### Target density of states near the Fermi level search in films that contain niobium

Among 11 films that contain niobium, we look for a density of states near the Fermi level of 0.60 states/eV per atom, to within 0.03 states/eV per atom, running PBE in the unnamed code for one candidate after another.

From earlier calculations, each candidate has a known mean nearest-neighbour distance:

```
candidate,crystal structure,film,mean nearest-neighbour distance (Å)
TiNbGe4(010),Amm2,3.7 Å,2.6205
NbMo(010),Cmmm,9.1 Å,2.7209
ScNbInC(10-10),P6_3mc,8.4 Å,2.3885
NbMo5(100),P2/m,8.3 Å,2.5884
Nb3Co8(100),C2/m,8.0 Å,2.4636
HfNbAlC(11-20),P-3m1,8.0 Å,2.3098
ZrNbN2(11-20),P-6m2,6.1 Å,2.1006
Ti5Nb(010),Cm,7.1 Å,2.7409
HfNbW2C3(11-20),R3m,4.7 Å,2.0813
Ta3Nb3P2C4(10-10),–,"8 Å, P at the surface",2.2605
TiNb3C2N2(11-20),P-6m2,6.1 Å,2.0587
```

Among films that contain niobium, earlier results show that a larger mean nearest-neighbour distance mostly goes with a higher density of states near the Fermi level, and the choice follows this. A first calculation, for Nb3Co8(100), returns 1.25 states/eV per atom. Too high. Turning to a smaller mean nearest-neighbour distance, the next candidate is HfNbW2C3(11-20) (2.0813 Å), which gives 0.58 states/eV per atom. This is the crystal that was looked for. It meets 0.60 states/eV per atom, and the search needed two runs.